The question is which of 13 crystals of three elements has a minimum direct gap of 6.537 eV, within 0.200 eV. I calculate the minimum direct gap for one candidate at a time with HSE06 in VASP. I took the crystal structures from a previous relaxation with r2SCAN.

For every candidate I already have the mean atomic mass:

| candidate | structure | mean atomic mass (u) |
|---|---|---|
| CsMnI3 | P6_3/mmc | 114 |
| Sr2CaSe3 | P-3m1 | 75 |
| Mg2ZnO3 | P6_3mc | 27 |
| ScAlO3 | R3c | 24 |
| AlIn2Sb3 | P3m1 | 104 |
| LuInN2 | P4/mmm | 79 |
| LiNbO3 | R3c | 30 |
| Sr2CaTe3 | P-3m1 | 100 |
| HfTi3O8 | C222 | 38 |
| Ca2SeS | P-4m2 | 48 |
| GeC3O8 | C2 | 20 |
| InAgSe2 | I-42d | 95 |
| ScAl2N3 | Immm | 23 |

Earlier results for crystals of three elements show that those with a higher mean atomic mass mostly have a smaller minimum direct gap. I use this to guide the choice of the next candidate.

I begin with AlIn2Sb3 and obtain a minimum direct gap of 0.783 eV.

The last value is too low. I continue with GeC3O8, whose mean atomic mass of 20 u is lower, and get 6.517 eV.

This is the crystal sought. The search is complete.